## Which of the crystals that contain calcium has the elastic constant C11 we want

Which of these 11 crystals that contain calcium has an elastic constant C11 of 182.12 GPa, give or take 6.00 GPa? We go through them one by one, computing the elastic constant C11 with PBEsol in VASP 6.6.1. From earlier calculations we already know the formation energy of each candidate, which is listed here:

| candidate | structure | formation energy (eV/atom) |
|---|---|---|
| CaZnO2 | P-6m2 | -2.089 |
| CaZn2As2 | P-3m1 | -0.648 |
| CaMg2BiAs | P3m1 | -0.724 |
| CaMg2N2 | P-3m1 | -0.916 |
| SrCaMn2O6 | Fm-3m | -2.337 |
| CaRh2Ge2 | I4/mmm | -0.825 |
| CaZn2O3 | I-4m2 | -1.905 |
| CaSn3Se3S | Pm-3m | -0.845 |
| BaCaLi2As2 | P-3m1 | -1.039 |
| NaCaP | P-62m | -0.800 |
| BaCaO2 | P-6m2 | -2.653 |

For crystals that contain calcium, earlier results show that the formation energy and the elastic constant C11 mostly move in opposite directions, with a higher formation energy going along with a lower elastic constant C11, and that guides the search.

The first candidate is CaSn3Se3S, with an elastic constant C11 of 139.53 GPa. The value is too low. The next choice is therefore BaCaLi2As2, which has a lower formation energy of -1.039 eV/atom, and its result is 94.37 GPa. For BaCaLi2As2 the rule of thumb fails, and the result drifts away from the target. So the formation energy isn't everything, and we carry on. We're below the target, so we pick CaZn2O3, whose formation energy of -1.905 eV/atom is lower. That gives 186.04 GPa. So the search stops here, since this crystal is the one we were after, found after three runs.